Looking through crystals that contain titanium for a given formation energy

We have 12 crystals that contain titanium and want one whose formation energy is -1.07 eV/atom, give or take 0.10 eV/atom. We calculate the formation energy for one candidate after another with PBEsol in the unnamed plane-wave code. We know the volume per atom of every candidate from earlier calculations. The table shows them.

```
candidate     structure  volume per atom (Å³)
LaTiGe2            Cmcm                21.006
BaSrZrTiO6         Pmmm                13.233
TiMoGe             P3m1                16.127
Ti3Ni2Mo         P4/mmm                13.862
TiTaNbCN2            Pm                11.095
TiSiGe2N4           I-4                12.999
HfTi2Nb3CN5          Cm                10.404
TiO2               I4/m                11.764
TiZnCu2Se2S2       Ama2                19.747
TiTaIrMo          F-43m                15.389
Mg2HfTiO6            R3                10.797
Ti8Cr            I4/mmm                15.930
```

Here the volume per atom helps us. For crystals that contain titanium, earlier results show that a larger volume per atom mostly means a higher formation energy, so we pick candidates accordingly. We try Ti8Cr first and find 0.08 eV/atom. That lands too high. We choose TiSiGe2N4, which has a smaller volume per atom of 12.999 Å³, and get -0.34 eV/atom. Since we're above the target, we try TiTaNbCN2, with its smaller volume per atom of 11.095 Å³. It gives -1.01 eV/atom. That is the one we want, so we stop the search after three runs.